Goal: an elastic constant C33 of 328 GPa, within 10 GPa, among 14 crystals that contain potassium. One candidate per run, calculated with MACE-MPA-0+D3(BJ) in MACE 0.3.16.

The following formation energies come from earlier calculations on the candidates.

```
candidate  structure  formation energy (eV/atom)
K2CdH2Br2     P4/mmm                      −0.959
K2ZnH2Br2     P4/mmm                      −0.898
KLiS2       P6_3/mmc                      −0.885
KLaSn2O6      P4/mmm                      −2.392
KLaAu4O8         I-4                      −1.133
K4NiPtH4      P4/mmm                      −0.191
KYSi2O6        I-42m                      −2.861
K4IrO4          I4/m                      −1.415
RbKSn2O3        R-3m                      −1.621
K2CaH2Br2     P4/mmm                      −1.307
K2PtI4        P4/mmm                      −1.143
KTiCuN2        P-4m2                      −0.608
K2Hg2SbP       P-6m2                      −0.272
KScTi2O6      P4/mmm                      −3.009
```

Among crystals that contain potassium, earlier results show that a higher formation energy mostly goes with a lower elastic constant C33. This guides the choice of candidates.

The first candidate is KLaAu4O8, with an elastic constant C33 of 229 GPa. Too low. A candidate with a lower formation energy is next, RbKSn2O3 (−1.621 eV/atom), which gives 34 GPa. The result for RbKSn2O3 moved away from the target, against the rule of thumb, so formation energy is not all that counts. The search continues. Since the value is too low, the next candidate is KScTi2O6, whose formation energy is lower (−3.009 eV/atom). Result: 421 GPa. The linear estimate from the last two results is a formation energy of about −2.675 eV/atom. The closest candidate left is KYSi2O6, at −2.861 eV/atom, which gives 329 GPa. The crystal therefore meets the target 328 GPa, which completes the search.